Which pressure brings Ta2NbVN4 (P3m1) to the wanted volume per atom

At which pressure does Ta2NbVN4 (P3m1) reach a volume per atom of 12.309 Å³, within 0.010 Å³? I worked this out with r2SCAN calculations in VASP 6.6.1. For the setting itself, the options are limited to 0, 1.5, 3, 4.5 and 6 GPa.

The first run, at 0 GPa, gave 12.423 Å³. With the current value too high, and given that pressure lowers the volume per atom, the sensible next step was 3 GPa. It produced 12.276 Å³. The results at 0 GPa and 3 GPa bracket the target, so 1.5 GPa came next. That gave 12.348 Å³. Neither of the adjacent settings 1.5 GPa and 3 GPa gets within the tolerance, although 12.309 Å³ lies between what they give. The best of them is 3 GPa, with 12.276 Å³. By linear interpolation the target would be reached at about 2.3 GPa, which is not one of the available settings.